Among 14 films that contain cadmium, one is to be found whose ionisation energy equals 6.405 eV within a tolerance of 0.040 eV. The candidates are calculated one after another, with HSE06 in VASP. Prior to these calculations, each crystal structure was relaxed with PBEsol. The following values of the band gap are available from earlier calculations.

```
candidate              crystal structure                     film  band gap (eV)
Mg2ZnCdO4(11-20)                    P3m1                    5.0 Å            3.3
CdSe(10-10)                            –  15 Å, Se at the surface            2.0
MgZn3CdSe5(11-20)                    R3m                    8.2 Å            3.0
CdTe(11-20)                     wurtzite                    9.2 Å            2.5
ZnCdSnO4(010)                          –  10 Å, Zn at the surface            2.5
Cd2AsBr(11-20)                      P3m1                    6.7 Å            1.8
Cd2SeS(11-20)                       P3m1                    4.2 Å            3.2
CdSnAs2(110)                       I-42d                    6.5 Å            0.8
Cd4Se3S(10-10)                         –   15 Å, S at the surface            2.1
Cd3TeSeS(11-20)                     P3m1                    6.5 Å            2.4
Zn2CdTe2Se(11-20)                   P3m1                    6.4 Å            2.5
ZnCdSe2(010)                          Cm                    6.2 Å            2.9
ZnBe3Cd2Te3Se3(10-10)               P31m                   12.2 Å            2.7
CaCdTe2(110)                           –   9 Å, Cd at the surface            0.8
```

For films that contain cadmium, earlier results indicate that the ionisation energy is mostly higher where the band gap is larger. This trend is used in choosing the next candidate.

CaCdTe2(110) is calculated first. The result is 5.819 eV. The value lies below the target. A candidate with a larger band gap is therefore needed, and Cd2AsBr(11-20), with 1.8 eV, is calculated, giving 5.645 eV. The rule of thumb is not followed by Cd2AsBr(11-20), whose result lies further from the target. Factors other than the band gap must therefore play a part, and the search is continued. As the result is too low, ZnBe3Cd2Te3Se3(10-10) is taken next, its band gap of 2.7 eV being larger. The calculation gives 5.948 eV. A value below the target calls for a crystal with a larger band gap. The choice falls on Mg2ZnCdO4(11-20) (3.3 eV), which yields 6.622 eV. The value lies above the target. A candidate with a smaller band gap is therefore needed, and ZnCdSe2(010), with 2.9 eV, is calculated, giving 6.395 eV. The search is concluded here, as this crystal gives the required value.